Using VASP at the PBE level, we search for the strain along [001] under uniaxial stress at which the density of Al2GaP3 (Cm) equals 2.843 g/cm³ within 0.004 g/cm³. Calculations could be carried out only at 0, +1.5, +3 and +4.5 %.

We begin at 0 %, which gives 2.873 g/cm³. The current value is too high. As stretching a crystal usually lowers its density, the appropriate next setting is +3 %, for which the calculation returned 2.818 g/cm³. The straight line through the preceding two runs meets the target at roughly +1.6 %. At the nearest available setting, +1.5 %, the result is 2.846 g/cm³. The target is thus met at +1.5 %, where the value is 2.846 g/cm³. In total, three runs were needed.